Li3N (P6/mmm): setting the transverse strain by way of the strain along [0001] under uniaxial stress

We want the strain along [0001] under uniaxial stress at which Li3N (P6/mmm) has a transverse strain of 0.022 %, give or take 0.004 %. To find it we run PBEsol calculations with VASP. What we have to work with is a fixed set of settings, namely -1, -0.5, +0.5 and +1 %.

The first run is at +0.5 %, and it comes out at -0.021 %. The value so far is too low, and since a crystal that is stretched in one direction usually shrinks across it, the next setting to try is -0.5 %, which gives 0.022 %. That is within the tolerance of the target, so the search stops here.